## The strain along [001] under uniaxial stress required for a prescribed minimum direct gap in Pb4Se3S (P4/mmm)

At which strain along [001] under uniaxial stress does Pb4Se3S (P4/mmm) attain a minimum direct gap of 0.612 eV within 0.010 eV? I address this question with r2SCAN in VASP. I could only run calculations at -4.5, -3, -1.5 and 0 %, so the answer is restricted to these settings.

A first calculation at -1.5 % results in 0.577 eV.

The value lies below the target. With only one point I cannot tell the direction, so I try 0 % next and obtain 0.619 eV.

I reach the target at 0 % with 0.619 eV, after two runs in total.